## The maximum zone-centre phonon frequency without LO shift of crystals of the CsCl type that contain indium and a search for a target value

There are 10 crystals of the CsCl type that contain indium to choose from, and the one wanted has a maximum zone-centre phonon frequency without LO shift of 282 cm⁻¹, to within 3 cm⁻¹. Its maximum zone-centre phonon frequency without LO shift is found by calculations with MACE-MPA-0 in MACE 0.3.16, done for one candidate after another.

The mean atomic mass of each candidate is already known and is listed in the table below.

\begin{tabular}{lr}
\hline
candidate & mean atomic mass (u) \\
\hline
InAg & 111.34 \\
MgIn & 69.56 \\
InRh & 108.86 \\
InSn & 116.76 \\
InPd & 110.62 \\
SrIn & 101.22 \\
InGe & 93.72 \\
AlIn & 70.90 \\
GdIn & 136.03 \\
LiIn & 60.88 \\
\hline
\end{tabular}

Earlier results for crystals of the CsCl type that contain indium show that those with a higher mean atomic mass mostly have a lower value of the maximum zone-centre phonon frequency without LO shift. This was used to guide the choice of candidates. The first candidate is InSn, and its maximum zone-centre phonon frequency without LO shift comes out as 88 cm⁻¹. The result lies below the target, so LiIn is tried next, as its mean atomic mass is lower (60.88 u). It gives 281 cm⁻¹. Since this lies within the tolerance, this crystal is the one being searched for.